### Using the biaxial strain in its plane to bring the band gap of AlCl3 (single layer) to a chosen value

We wanted to find the biaxial strain in its plane at which AlCl3 (single layer) had a band gap of 9.038 eV, give or take 0.010 eV. For that we ran GLLB-SC in GPAW 26.7.0. Before any of this, the crystal structures had been relaxed with r2SCAN. Only the settings -2, -1, 0, +1 and +2 % are admissible for the calculations.

Our first try was at 0 %, which came out at 9.207 eV. Since the result was too high and one run said nothing about the direction, the next run went at -2 %. It came out at 9.040 eV. So we had hit the target within the tolerance and stopped.